To find a crystal among 11 crystals of three elements with a Debye temperature of 321 K to within 20 K, sequential PET-MAD-S 1.6 calculations were carried out in UPET.

Prior calculations supplied the volume per atom for the candidates, which is tabulated as follows.

```
candidate         volume per atom (Å³)
MgGeO3 (R-3c)                    10.87
Pd3PtGe4 (Pm)                    16.26
W2MoSe9 (Cmmm)                   31.46
Sc2AlN3 (P-3m1)                  10.26
Ca3PbF8 (Pm-3m)                  14.47
CrWO6 (P4/mmm)                   12.73
Lu2ScGa9 (P-3m1)                 17.63
Ga2SbAs (R3m)                    25.84
WSi3C4 (P3m1)                    10.88
Cr2CO (P-6m2)                     8.36
Ca2ZnBi2 (Ibam)                  29.86
```

For crystals of three elements, earlier results indicated that the Debye temperature was mostly lower when the volume per atom was larger. The choice of candidates followed this trend. We began with MgGeO3, which gave 578 K. The value lay above the target, and the search moved to a larger volume per atom. The candidate Lu2ScGa9, with a volume per atom of 17.63 Å³, gave 325 K. The result met the target of 321 K within the tolerance, and this crystal was taken as the one sought.